# Target volume per atom for AuPd (R-3m): a search over biaxial strain in the (10-10) plane

Using PBE in CP2K, I look for the biaxial strain in the (10-10) plane at which AuPd (R-3m) reaches a volume per atom of 16.638 Å³, within 0.030 Å³. Runs are available at 0, +1.2, +2.4 and +3.6 % and at no other settings.

I start at +3.6 % and obtain 17.157 Å³. My current result is too high, and stretching a crystal usually gives it more volume. I therefore chose +1.2 % and obtained 16.796 Å³. The linear estimate from the last two runs is about +0.1 %. I run the closest setting, 0 %, and get 16.636 Å³. This meets the target within the tolerance, which ends the search after three runs.

For reference, I give the full list of runs in the order in which they were carried out.

| strain (%) | volume per atom (Å³) |
|---|---|
| 3.6 | 17.157 |
| 1.2 | 16.796 |
| 0 | 16.636 |